## Exercise: finding a target mean nearest-neighbour distance among crystals that contain sulfur

Which of 11 crystals that contain sulfur has a mean nearest-neighbour distance of 2.7005 Å, to within 0.0200 Å? The mean nearest-neighbour distance is calculated for one candidate at a time, with PBE in VASP 6.6.1.

Each candidate is listed below together with its mean atomic mass, which is known in advance.

```
candidate,structure,mean atomic mass (u)
CuSO4,Pmn2_1,26.60
Cd4TeS3,Amm2,84.18
Cd4Se3S,Pmmm,89.83
HfS2,I4_1/amd,80.87
Li4SO,P4/mmm,12.64
NaAlCuS3,Imm2,34.95
MgHg3Pb2S6,P4/mmm,102.74
Mg3Hg4Se5S2,R3m,95.30
PtSnSe2S2,Imm2,89.31
AuBiSeS,R3m,129.25
K2BaS2,P-3m1,55.93
```

Among crystals that contain sulfur, a higher mean atomic mass has mostly gone with a larger mean nearest-neighbour distance in earlier results. This helps us decide which candidate to try.

For AuBiSeS, the first candidate, the calculated mean nearest-neighbour distance is 2.7978 Å.

The value lies above the target, and the next choice is therefore MgHg3Pb2S6, with a lower mean atomic mass of 102.74 u. Its result is 2.7114 Å.

That matches the target of 2.7005 Å within the tolerance, and the search is complete after two runs.